Among 10 crystals that contain beryllium, the search is for one with a maximum zone-centre phonon frequency without LO shift of 539 cm⁻¹ within 20 cm⁻¹, using PBE calculations in VASP 6.6.1, one candidate at a time.

Listed below is the bulk modulus of every candidate, as obtained in earlier calculations.

| candidate | structure | bulk modulus (GPa) |
|---|---|---|
| BeS | wurtzite | 92 |
| BaBe3O4 | P-62c | 132 |
| BeCdSi2P4 | I-4 | 83 |
| BeO | wurtzite | 209 |
| Be3HgO4 | I-42m | 167 |
| Be2TeS | P-4m2 | 70 |
| Be2HgTe2Se | I-4m2 | 52 |
| Sc3BePS4 | P-43m | 81 |
| MgBe3O4 | P3m1 | 172 |
| Zn2Be2SeS3 | P3m1 | 74 |

Guiding the choice is a trend seen in earlier results for crystals that contain beryllium, where a higher bulk modulus mostly goes with a higher maximum zone-centre phonon frequency without LO shift.

For Zn2Be2SeS3, the first candidate, the maximum zone-centre phonon frequency without LO shift comes out as 590 cm⁻¹. Since the result is above the target, the next candidate has a lower bulk modulus. The choice is Be2HgTe2Se (52 GPa), which gives 482 cm⁻¹. Linear estimation from the last two results suggests a bulk modulus of about 64 GPa. With 70 GPa, Be2TeS is the nearest candidate left. It yields 568 cm⁻¹. Based on the results so far and the selection rule, the crystal sought should have a bulk modulus between 52 GPa and 70 GPa. None of the candidates not yet tried lies there, so the search closes after three runs without a match. The closest computed value belonged to Be2TeS: 568 cm⁻¹.